Among 12 crystals that contain manganese, we look for one whose density comes to 6.0 g/cm³, allowing 0.3 g/cm³ either way. We calculate the density with PBEsol in VASP 6.6.1, one crystal at a time.

Before we start, it helps to look at the known mean atomic mass of each candidate, listed below.

| candidate | structure | mean atomic mass (u) |
|---|---|---|
| Mn4Al8Co2CuAu | Fmmm | 50.9 |
| CaMnFeBi2 | I-4m2 | 113.8 |
| Li2MnF6 | P-31c | 20.3 |
| MnCoPt6 | Pmm2 | 160.5 |
| Mn2Cd2O7 | Fd-3m | 40.6 |
| Mn5HgTe4Se2 | P3m1 | 95.3 |
| RbKMn2F6 | Fm-3m | 34.8 |
| SrMn7O12 | Im-3 | 33.2 |
| MnIrSi | Pnma | 91.7 |
| MnCrNi2As2 | P-62m | 62.4 |
| Sr2MnCoO6 | P4/mmm | 38.5 |
| MnIn2FeO6 | P-6m2 | 43.6 |

Earlier results for crystals that contain manganese show that those with a higher mean atomic mass mostly have a higher density as well. We can use this to guide our choice among the candidates.

We begin the search with MnCrNi2As2. The result is 8.2 g/cm³. Since the value exceeds the target, the next candidate should have a lower mean atomic mass. The calculation for Mn2Cd2O7, whose mean atomic mass is 40.6 u, gives 6.4 g/cm³. Joining the last two results with a straight line points to a mean atomic mass near 35.8 u. We choose RbKMn2F6, whose mean atomic mass of 34.8 u is closest, and get 3.9 g/cm³. Too low, so next comes Sr2MnCoO6 with a higher mean atomic mass of 38.5 u, giving 5.9 g/cm³. We can stop here: this crystal meets the target of 6.0 g/cm³.